Exercise: at which biaxial strain in the (10-10) plane does the minimum direct gap of YZnGaO4 (R3m) reach 2.493 eV, within 0.005 eV? Calculations with PBEsol in VASP answer this. The available settings are limited to -1.6, -0.8, 0, +0.8 and +1.6 %.

Run 1, at +0.8 %, gives 2.379 eV.

One run below the target fixes no direction, so a second is made at +1.6 %, giving 2.308 eV.

A linear estimate gives about -0.48 %. The nearest setting that can be run is -0.8 %. It gives 2.478 eV.

Right direction, but not far enough. Going on to -1.6 % gives 2.504 eV.

The search ends without a match: -1.6 % and -0.8 % are neighbouring settings whose results bracket 2.493 eV, yet both miss the tolerance. Closest is -1.6 % (2.504 eV). Linear interpolation places 2.493 eV at about -1.26 %.